One by one, 11 films that contain fluorine can be calculated with PBE in VASP 6.6.1. The question is which of them has a surface energy of 1.0 J/m², within 0.1 J/m².

Earlier calculations supply one number per candidate, the mean nearest-neighbour distance:

\begin{tabular}{lrrr}
\hline
candidate & crystal structure & film & mean nearest-neighbour distance (Å) \\
\hline
MgF2(001) & rutile & 4.6 Å & 1.9082 \\
CsLaNF(11-20) & R3m & 3.9 Å & 2.4297 \\
CaClF(11-20) & P6\_3/mmc & 5.9 Å & 2.3808 \\
Na2BrF(110) & P4/mmm & 14.0 Å & 2.5643 \\
NaYF4(11-20) & R-3m & 7.9 Å & 2.2090 \\
Mg3Br4F2(100) & I4/mmm & 11.8 Å & 2.2732 \\
VF2(001) & rutile & 8.2 Å & 2.0437 \\
LuF3(10-10) & P-3m1 & 6.7 Å & 2.1540 \\
CsRbF2(11-20) & R-3m & 6.3 Å & 2.8613 \\
CsBiF6(11-20) & R-3 & 12.4 Å & 2.1749 \\
LiF(110) & rock salt & 10.1 Å & 1.9589 \\
\hline
\end{tabular}

Within films that contain fluorine, earlier results link a larger mean nearest-neighbour distance to a lower surface energy in most cases. That link steers the choice. The first candidate is CsRbF2(11-20), with a surface energy of 0.3 J/m². Since the result is too low, the search turns to Mg3Br4F2(100), whose mean nearest-neighbour distance is smaller at 2.2732 Å. Its result is 0.1 J/m². The value for Mg3Br4F2(100) moves the wrong way, showing that more than mean nearest-neighbour distance matters. The search carries on. Since the result is too low, the search turns to MgF2(001), whose mean nearest-neighbour distance is smaller at 1.9082 Å. Its result is 1.0 J/m². That is close enough to the target to end the search, after three runs, with this crystal.